# Which biaxial strain in the (100) plane gives NiPd2PtSi2 (P-4m2) the density of states near the Fermi level we want?

The task is to find the biaxial strain in the (100) plane at which NiPd2PtSi2 (P-4m2) has a density of states near the Fermi level of 0.517 states/eV per atom, within 0.004 states/eV per atom. I use r2SCAN in VASP for the calculations. For the structures themselves I relied on a prior relaxation with PBEsol. For this exercise, runs are possible at -1.5, -0.75, 0, +0.75 and +1.5 % only.

My first run, at 0 %, gives 0.478 states/eV per atom. This is too low, and one run does not tell me which way to go. So I make a second run at −1.5 %, which gives 0.437 states/eV per atom.

According to a linear estimate from the last two runs, about +1.43 % should hit the target. The nearest available choice is +1.5 %. It yields 0.519 states/eV per atom. That is close enough to 0.517 states/eV per atom, and the search ends.